The question is this. At which strain along [100] under uniaxial stress does the mean nearest-neighbour distance of Si3Sn (P-4m2) reach 2.4422 Å, within 0.0008 Å? We answer it with calculations using PW91 in GPAW. Only a fixed set of settings can be run: -2.4, -1.6, -0.8 and 0 %.

A first calculation at 0 % gives 2.4539 Å.

Here the result is too high. Since stretching a crystal usually moves its atoms apart, we can tell where to look rather than guess. The next run uses -1.6 %, and it yields 2.4426 Å. This meets the target of 2.4422 Å within the tolerance. The search took two runs.